**Finding the biaxial strain in the (0001) plane at which CoIr (NiAs type) reaches a given net spin moment per atom**

A value of the biaxial strain in the (0001) plane is looked for at which the net spin moment per atom of CoIr (NiAs type) lies within 0.005 μB of 0.974 μB. The calculations are done in GPAW with PBE. Runs are restricted to a fixed set of settings, namely 0, +1.2, +2.4 and +3.6 %.

The first run is made at 0 %, and a value of 0.865 μB is obtained. The first run was made at an end of the range, and the value obtained was too low. Only the settings on one side therefore remain, so +2.4 % is tried next. It gives 0.928 μB. The next setting is found with a straight line through the last two runs, which meets the target at about +4.2 %. At +3.6 %, the nearest setting available, a value of 0.974 μB is obtained. The result is close enough to the target, 0.974 μB, and no further runs are needed. In total, three runs were made.

The runs are collected in the following table in the order in which they were carried out.

```
strain (%)  net moment per atom (μB)
0                              0.865
2.4                            0.928
3.6                            0.974
```